We look for the biaxial strain in the (0001) plane that brings the volume per atom of Hf3N2 (R-3m) to 13.822 Å³, with a tolerance of 0.040 Å³, using PBEsol calculations in the unnamed code. The set of available settings is limited to -2, -1, 0, +1 and +2 %.

The first calculation is made at +2 % and gives 13.976 Å³. The current value is too high, and stretching a crystal usually gives it more volume. This points towards +1 %, where the result is 13.795 Å³. This result is close enough to the target, so no further runs are needed. By interpolation between the runs, the setting for exactly 13.822 Å³ is about +1.15 %.